### The minimum direct gap of crystals that contain aluminium: a search for a target value

Among 9 crystals that contain aluminium, we look for a minimum direct gap of 5.61 eV. Anything within 0.04 eV will do. The minimum direct gap comes from PBE+D3(BJ) calculations in CP2K 2026.2, done for one candidate after another. We already know the mean atomic mass for every candidate. Here it is:

| candidate | mean atomic mass (u) |
|---|---|
| AlB7P8 (Imm2) | 21.9 |
| GaAlSb2 (P-4m2) | 85.1 |
| ZnAl2P2I2 (Fmm2) | 62.2 |
| Al3InN4 (P3m1) | 31.5 |
| Al4As3P (I-42m) | 45.5 |
| AlOF (Pmmn) | 20.7 |
| AlGa2Sb3 (Imm2) | 88.6 |
| Al5SbAs4 (I-4m2) | 55.6 |
| AlIn2As3 (I-4m2) | 80.2 |

Here a rule from crystals that contain aluminium helps. As the mean atomic mass goes up, the minimum direct gap mostly goes down in these crystals. We choose accordingly. Candidate one is Al5SbAs4, with a result of 1.23 eV. To bring the value up, the next candidate has a lower mean atomic mass: AlOF (20.7 u). The result is 5.61 eV. That is our crystal. In total we made two runs.